Problem: for WO3 (ReO3 type), which biaxial strain in the (111) plane brings the strain normal to the plane to 1.35 % within 0.20 %? Each trial is a PBE calculation in VASP 6.6.1. The search is restricted to -1.6, -0.8, +0.8 and +1.6 %, since no other settings can be run.

At -0.8 %, the first run gives 0.94 %.

So far the result is too low, and a crystal that is stretched in a plane usually gets thinner across it. This points to -1.6 %, which gives 1.89 %. Neither -1.6 % nor -0.8 % is within the tolerance, although 1.35 % lies between their results. Of the two, -0.8 % is closer, with 0.94 %. Straight-line interpolation puts the target at about -1.15 %.